Among 11 crystals of four elements, a crystal with a maximum zone-centre phonon frequency without LO shift of 340.93 cm⁻¹ ± 20.00 cm⁻¹ is sought. Candidates are calculated one after another using UPET at the PET-MAD-S 1.6 level. For each candidate, the bulk modulus has been obtained in earlier calculations. These values are listed here.

```
candidate	structure	bulk modulus (GPa)
AlIn3Sb2As2	R3m	50.62
Ga5SbAs3P	Cm	62.30
TaNbBiAs	Cm	134.23
Ta5NbV2C8	P2/m	248.07
RbLaAl2Ge2	Pmm2	52.86
Nb3Al2WC2	P3m1	187.39
Y3Al2InN6	Cm	121.11
BaZn2TeC	P3m1	56.25
Sn8Pb2Te5Se5	Cm	31.78
BaSrMg4Sb4	P-3m1	37.45
CoCuSeO	R3m	121.68
```

Earlier results for crystals of four elements show that those with a higher bulk modulus mostly have a higher maximum zone-centre phonon frequency without LO shift. This is used to guide the choice of candidates.

A first calculation for RbLaAl2Ge2 gave a maximum zone-centre phonon frequency without LO shift of 376.21 cm⁻¹. Since the value was above the target, BaSrMg4Sb4 was tried next, with a lower bulk modulus of 37.45 GPa. The result was 259.62 cm⁻¹. Joining the last two results by a straight line, the target corresponds to a bulk modulus of approximately 48.20 GPa. The calculation for AlIn3Sb2As2, the nearest remaining candidate at 50.62 GPa, gave 360.13 cm⁻¹. The value falls within the tolerance, so the search was stopped at this crystal.